Target: a maximum zone-centre phonon frequency without LO shift of 2640.19 cm⁻¹ within 100.00 cm⁻¹, among 16 crystals of space group Pm. Each candidate was calculated individually with SevenNet-l3i5+D3(BJ) using SevenNet 0.13.0. Values of the mean nearest-neighbour distance from earlier calculations are collected below for all candidates.

| candidate | mean nearest-neighbour distance (Å) |
|---|---|
| BiSb3Te4Se2 | 2.947 |
| PtSnSe2S2 | 2.488 |
| GaIn3Se3S | 2.534 |
| KNaH2O2 | 1.468 |
| ZnSn5O6 | 2.154 |
| Bi2Sb2Te5Se | 2.958 |
| Sn4SeS7 | 2.591 |
| SiGePb2O8 | 1.932 |
| Ga4Se3S | 2.421 |
| ZnHg5S6 | 2.480 |
| In8Te3Se3S2 | 2.677 |
| La2Lu2N3F3 | 2.292 |
| NaLiH2S2 | 1.759 |
| BiSb3Te2Se4 | 2.860 |
| Mo4TeSe6S | 2.515 |
| AlGaIn6N8 | 2.064 |

For crystals of space group Pm, earlier results indicate that the maximum zone-centre phonon frequency without LO shift tends to be lower when the mean nearest-neighbour distance is larger. This was used to select the next candidate.

Starting with BiSb3Te4Se2, the maximum zone-centre phonon frequency without LO shift comes out as 173.53 cm⁻¹.

This is below the target, so a crystal with a smaller mean nearest-neighbour distance was chosen next: NaLiH2S2, whose mean nearest-neighbour distance is 1.759 Å. It gives 2607.16 cm⁻¹.

This crystal meets the criterion, and the search stops here.